## The share of As replaced by P at which AlInAs2 (P-4m2) reaches a target band gap

We determine the share of As replaced by P at which AlInAs2 (P-4m2) has a band gap of 2.01 eV. The tolerance is 0.05 eV. Calculations use HSE06@PBE as implemented in GPAW. We used structures relaxed previously with PBEsol. Calculations are available only at 0, 25, 50, 75 and 100 %.

At 100 %, the first calculation yields 2.31 eV. The first run used a setting at one end of the range and gave a value that is too high. Only settings on one side remain. The next run therefore uses 75 %, which gives 2.04 eV. The target, 2.01 eV, is thus met within the tolerance. In total the search took two runs.